# Locating a crystal with a chosen minimum direct gap among crystals of space group R3m

Among 9 crystals of space group R3m, we seek one whose minimum direct gap equals 2.214 eV within 0.100 eV. The minimum direct gap is computed with PBEsol in Quantum ESPRESSO, for a single candidate per run. We already know the mean atomic mass of all candidates, as listed here.

| candidate | mean atomic mass (u) |
|---|---|
| BaSrTi2O6 | 42 |
| GaB3SbN3 | 33 |
| Al5Sb3AsP | 61 |
| CdPb4Te4S | 148 |
| Sc2ZnO4 | 31 |
| Mg2Zn2CdO5 | 37 |
| ZrSi2N4 | 29 |
| ZrHf2TiO8 | 52 |
| BaSrAsI | 107 |

The choice is guided by earlier results for crystals of space group R3m. In those, crystals with a higher mean atomic mass mostly show a smaller minimum direct gap. The first candidate is BaSrAsI. Its minimum direct gap comes out as 1.262 eV. We are below the target and go to a lower mean atomic mass: the calculation for Al5Sb3AsP, with a mean atomic mass of 61 u, yields 0.292 eV. Contrary to the rule of thumb, Al5Sb3AsP took us further from the target. The mean atomic mass evidently does not decide everything, and the search goes on. We are below the target and go to a lower mean atomic mass: the calculation for ZrSi2N4, with a mean atomic mass of 29 u, yields 2.163 eV. Hence this crystal is the one we set out to find, and the search ends.